This study identifies, by calculation, the strain along [001] under uniaxial stress required for the uniaxial stress of TiAg (P4/nmm) to equal -0.659 GPa within 0.100 GPa. All runs use LDA as implemented in the unnamed plane-wave code. No settings other than -1.5, -0.75, +0.75 and +1.5 % were included in the calculations.

The first calculation, at -1.5 %, gives -1.361 GPa. The result to date is too low. It is established that more stretching needs more tensile stress, so the search continues with -0.75 %, for which a value of -0.694 GPa is obtained. The result agrees with -0.659 GPa to within the tolerance, so the search ends here, after two runs in total.